Out of 12 crystals that contain aluminium, we look for one with a formation energy of -0.246 eV/atom, within 0.050 eV/atom, and compute the formation energy one candidate at a time with PBEsol in VASP.

We know the mean nearest-neighbour distance of every candidate from earlier calculations. The table shows them.

```
candidate	structure	mean nearest-neighbour distance (Å)
Al5In2N7	I-4m2	1.94
K2NaAlH6	Fm-3m	2.03
Al3Ga2In3PN7	Cm	1.98
AlGaRu4O8	F-43m	1.90
Hf3AlN2	Immm	2.23
SrAlPt	P-6m2	2.77
Al7Co	Pmmm	2.63
Al5Co2Cu	Pm	2.45
Al5In	C2/m	2.83
Al4BSb5	Imm2	2.52
AlGa3Bi3N	Pmm2	2.48
Al6MoO12	R-3	1.87
```

Earlier results for crystals that contain aluminium show that those with a larger mean nearest-neighbour distance mostly have a higher formation energy. We use that to pick which candidate to try.

We start with Al5In2N7, and its formation energy comes out at -1.029 eV/atom. That is too low, so we pick a crystal with a larger mean nearest-neighbour distance: Hf3AlN2, at 2.23 Å, which gives -0.980 eV/atom. Too low. We move to a larger mean nearest-neighbour distance and take Al4BSb5, whose mean nearest-neighbour distance is 2.52 Å. It gives 0.065 eV/atom. A straight line through the last two results puts the target at a mean nearest-neighbour distance of about 2.43 Å. Of the crystals left, Al5Co2Cu comes nearest, at 2.45 Å, and gives -0.270 eV/atom. This crystal fits -0.246 eV/atom, and the search ends here after four runs.